Our aim is a surface energy of 1.791 J/m² for WGe (P2_13), within 0.010 J/m², by choosing the thickness of a film with (001) faces. We find the right setting through r2SCAN calculations done with the unnamed code. The settings open to us are limited to 5, 7.5, 10 and 12.5 Å, so only these can be considered.

Our starting point is 10 Å. There the result is 1.825 J/m². That lies above the target. To see which direction helps, we add a run at 7.5 Å, and obtain 1.797 J/m². The result is within the tolerance of the target value, so no further runs are needed. In total the search took two runs.